Progress on finding the pressure that gives CdCu2SiSe2S2 (Fmm2) the wanted lattice parameter b

At what pressure does the lattice parameter b of CdCu2SiSe2S2 (Fmm2) come to 7.829 Å, within 0.002 Å? To answer this, we ran calculations with PBEsol+D3 in SIESTA at a sequence of settings. Only the settings 0, 0.5, 1 and 2 GPa were available for runs, and no values between them have been computed.

At 0 GPa, the first calculation returned 7.875 Å. The value obtained so far was too high, and since pressure usually shortens the lattice parameters, the search moved to 1 GPa, which gave 7.852 Å. A straight line through the last two runs reaches the target at about 2.00 GPa. The nearest available setting is 2 GPa, and the run there gave 7.830 Å. Since this is within the tolerance, the search was complete.